# Locating a crystal with a specified minimum direct gap among crystals that contain silicon

The question was which of 13 crystals that contain silicon had a minimum direct gap of 0.73 eV, within 0.10 eV. The minimum direct gap was calculated for one candidate at a time with LDA in GPAW.

The mean nearest-neighbour distance of each candidate was already known from earlier calculations and is listed below.

```
candidate,mean nearest-neighbour distance (Å)
MgSiN2 (I-42d),1.83
TiSi2C3 (I-4m2),1.90
Ba2HfSi2O8 (P4bm),1.82
ZrSiO4 (Cmmm),1.84
SiSnC2 (P-6m2),1.93
SiGeSn2O8 (Cmm2),1.86
YTaSiGeO8 (I-4m2),1.77
HfSiGeSnO8 (P-1),1.85
SiC2 (P3m1),1.71
SiS2 (P3_221),2.14
SiGe3O8 (R-3),1.84
TaAlSi2O8 (I-4m2),1.68
HfPtSi (half-Heusler),2.60
```

In selecting candidates, I relied on the trend found earlier for crystals that contain silicon: those with a larger mean nearest-neighbour distance mostly showed a smaller minimum direct gap.

First, HfSiGeSnO8 was calculated, with a result of 2.29 eV. This was too high, so a crystal with a larger mean nearest-neighbour distance was tried next: SiSnC2, with a mean nearest-neighbour distance of 1.93 Å. It gave 0.72 eV. This crystal therefore matched the target of 0.73 eV, and the search was complete after two runs.